Which of 10 films that contain germanium has an ionisation energy of 7.6 eV, within 0.1 eV? We calculated the ionisation energy with PBE in CP2K, one candidate at a time. Earlier calculations provide the band gap for all candidates. The table lists them.

```
candidate        crystal structure              film  band gap (eV)
GePb4C3(11-20)                P3m1             3.9 Å          0.670
SrMoGeO6(11-20)               P312             5.2 Å          2.438
Si4Ge(100)                    C2/m  16.9 Å, H-capped          0.945
Al2Ge2O7(001)                 C2/c            13.7 Å          3.176
Si2Ge3Sn(010)                 Imm2   6.1 Å, H-capped          0.857
Si3Ge2(100)                   C2/m  11.4 Å, H-capped          1.140
Si5Ge(100)                    Imm2   5.8 Å, H-capped          1.533
SiGe3(10-10)                P6_3mc  10.4 Å, H-capped          0.767
SiGe2Sn(001)                  C2/m   7.1 Å, H-capped          0.993
GeSnTeS(010)                    Cm             8.4 Å          0.884
```

Among films that contain germanium, a larger band gap mostly goes with a higher ionisation energy, according to earlier results. This trend guided the search.

The first candidate is SiGe2Sn(001). Its ionisation energy is 4.8 eV.

The result falls short of the target. SrMoGeO6(11-20), with its larger band gap of 2.438 eV, gives 7.6 eV.

This is the crystal that was sought.